To find the biaxial strain in the (010) plane at which TaNbP2 (C2) has a density of 9.181 g/cm³ (within 0.010 g/cm³), I ran a series of LDA calculations in SIESTA. It should be said that the calculations are restricted to -1, -0.5, 0, +0.5 and +1 %.

At +0.5 %, the calculation gives 9.092 g/cm³. At this point the result is too low. It is known that stretching a crystal usually lowers its density, so the search moves to 0 %. This gives 9.140 g/cm³. A straight line through the last two runs reaches the target at about -0.43 %. The nearest available setting is -0.5 %, which gave 9.188 g/cm³. That is close enough to the target of 9.181 g/cm³, and the search concludes after three runs.

The full set of runs, in the order in which they were carried out, is given below.

| strain (%) | density (g/cm³) |
|---|---|
| 0.5 | 9.092 |
| 0 | 9.140 |
| -0.5 | 9.188 |